### Tuning the mean nearest-neighbour distance of Ta2Nb2WC5 (R-3m) by varying the biaxial strain in the (0001) plane

At which biaxial strain in the (0001) plane does the mean nearest-neighbour distance of Ta2Nb2WC5 (R-3m) reach 2.2106 Å, within 0.0020 Å? Answered by PBEsol calculations in Quantum ESPRESSO 7.5. Settings other than -2, -1, 0, +1 and +2 % cannot be run.

Start at 0 %, giving 2.2021 Å. The value is too low. Since stretching a crystal usually moves its atoms apart, the next setting is +1 %, which gives 2.2112 Å. This is within tolerance, and the search ends after two runs.